## Which of the films that contain germanium reaches a given ionisation energy

To find a crystal with an ionisation energy of 5.490 eV, within 0.200 eV, candidates from a set of 10 films that contain germanium are calculated one by one. The calculations use HSE06@PBE in GPAW 26.7.0. All crystal structures in this set come from an earlier relaxation with r2SCAN. For each candidate, the band gap is already known from previous calculations. These values are listed below.

| candidate | crystal structure | film | band gap (eV) |
|---|---|---|---|
| GeSnTe2(010) | Cm | 10.7 Å | 0.94 |
| SiGe(010) | Cm | 3.9 Å, H-capped | 2.80 |
| SiGe3(010) | Imm2 | 6.5 Å, H-capped | 1.50 |
| Li2GeO3(100) | Cmc2_1 | 9.7 Å | 5.65 |
| ZrSiGe2O8(010) | Cmmm | 9.6 Å | 3.84 |
| GeSnO4(010) | Cmmm | 6.6 Å | 2.97 |
| SiGe4(100) | C2/m | 17.2 Å, H-capped | 1.29 |
| ZrGeO4(001) | I4_1/a | 10.5 Å | 5.85 |
| GeSe2O6(010) | P2_1/c | 7.0 Å | 5.01 |
| MgGeN2(11-20) | R3m | 6.4 Å | 2.17 |

Earlier results for films that contain germanium show that those with a larger band gap mostly have a higher ionisation energy. This guides the choice of candidates.

First, ZrGeO4(001) is calculated. Its ionisation energy is 8.754 eV.

Too high, so the next choice is SiGe(010), whose band gap is smaller (2.80 eV). The result is 5.388 eV.

It matches the target of 5.490 eV, so the search ends here.